Using PBEsol in GPAW 26.7.0, calculate the gap between filled and empty levels of 10 tin-doped crystals that contain oxygen one by one until one comes to 3.8 eV within 0.2 eV. From previous calculations, the distance to the site's neighbours of each candidate is as follows.

| candidate | crystal structure | defect | mean distance to neighbours (Å) |
|---|---|---|---|
| Si3GeO8 | C2 | Sn-doped, cell of 24 atoms | 1.925 |
| ScAlIn2O6 | R3 | Sn-doped, cell of 40 atoms | 2.104 |
| Pb3O4 | P4_2/mbc | Sn-doped, cell of 28 atoms | 2.092 |
| Al2CO | P-6m2 | Sn-doped, cell of 32 atoms | 2.168 |
| LaFeSb2O6 | R3 | Sn-doped, cell of 30 atoms | 2.426 |
| SiO2 | P4_32_12 | Sn-doped, cell of 24 atoms | 1.927 |
| LaYAl2O6 | R32 | Sn-doped, cell of 40 atoms | 2.132 |
| TiSi2O6 | C222 | Sn-doped, cell of 36 atoms | 1.922 |
| SrTiO3 | I4/mcm | Sn-doped, cell of 40 atoms | 2.029 |
| BPO4 | I-4 | Sn-doped, cell of 30 atoms | 1.938 |

For tin-doped crystals that contain oxygen, a larger distance to the site's neighbours has mostly gone with a smaller gap between filled and empty levels in earlier results. This guides the choice here.

1. Started with Sn-doped SrTiO3. Its gap between filled and empty levels comes out at 2.0 eV.
2. Going to a smaller distance to the site's neighbours because the value is too low: Sn-doped TiSi2O6, distance to the site's neighbours 1.922 Å, result 3.9 eV.

This crystal meets the target of 3.8 eV. Search ended after two runs.